The aim is to find the pressure at which Ni8SiGe3 (P-6m2) has a volume per atom of 10.746 Å³, to within 0.030 Å³. The runs use r2SCAN in VASP. We can only run the calculations at 0, 4, 8 and 12 GPa.

At 0 GPa, the first result is 11.311 Å³. Our value is too high, and pressure lowers the volume per atom. The search therefore moves to 4 GPa, where we get 11.100 Å³. A linear estimate based on the last two runs gives 10.7 GPa. Next is 12 GPa, the closest available setting, with a result of 10.736 Å³. That is within the tolerance, and the search ends after three runs.

For reference, here are all the runs from this search, in the order they were carried out:

| pressure (GPa) | volume per atom (Å³) |
|---|---|
| 0 | 11.311 |
| 4 | 11.100 |
| 12 | 10.736 |